# Picking a crystal by ionisation energy among films that contain selenium

The goal is to find, among 12 films that contain selenium, a crystal whose ionisation energy is 4.788 eV to within 0.040 eV. The ionisation energy was computed with LDA in CP2K, candidate by candidate.

These are the band gap values from earlier calculations, one per candidate:

| candidate | crystal structure | film | band gap (eV) |
|---|---|---|---|
| Zn3Cd2Se2S3(11-20) | R3m | 5.9 Å | 2.10 |
| Pb4SeS3(10-10) | R-3m | 6.1 Å | 0.36 |
| Zr3Si3Se4O8(001) | – | 8 Å, Se at the surface | 0.33 |
| CdHgSeS(11-20) | R3m | 8.4 Å | 0.99 |
| YAgSe2(11-20) | P3m1 | 8.3 Å | 1.62 |
| AlAgSe2(110) | I-42d | 10.4 Å | 1.68 |
| Ge3TeSeS(010) | Cm | 7.9 Å | 0.77 |
| GaInSeS(100) | Pmn2_1 | 7.7 Å | 1.11 |
| ScBSe3(100) | I-4m2 | 3.6 Å | 0.40 |
| SnPbTeSe(11-20) | R3m | 8.8 Å | 0.70 |
| Zn3Hg2SeS4(010) | Imm2 | 5.9 Å | 1.07 |
| InAgSe2(11-20) | P3m1 | 8.6 Å | 0.77 |

For films that contain selenium, earlier results suggest that those with a larger band gap mostly have a higher ionisation energy too. That helps narrow down which candidate to try.

1. GaInSeS(100) comes first, at 5.808 eV.
2. Too high. Moving to a smaller band gap, the next candidate is Pb4SeS3(10-10) (0.36 eV), which gives 4.816 eV.

It's within the tolerance, so this is the one. Total: two runs.